**Strain along [001] under uniaxial stress needed for the target volume per atom of TaW (Cmmm)**

Using PBE in ABINIT, we search for the strain along [001] under uniaxial stress at which the volume per atom of TaW (Cmmm) equals 16.96 Å³ within 0.01 Å³. The available settings are limited to -2.25, -1.5, -0.75 and 0 %.

Starting at 0 % gives 17.02 Å³. So far the result is too high, and stretching a crystal usually gives it more volume. The search therefore moves to -0.75 %, giving 16.99 Å³. A straight line through the last two runs reaches the target at about -1.50 %. The nearest available setting, -1.5 %, gives 16.96 Å³. The target, 16.96 Å³, is met within tolerance. Search complete.

Each run from this report appears below in the sequence in which it was made.

```
strain (%)  volume per atom (Å³)
0                          17.02
-0.75                      16.99
-1.5                       16.96
```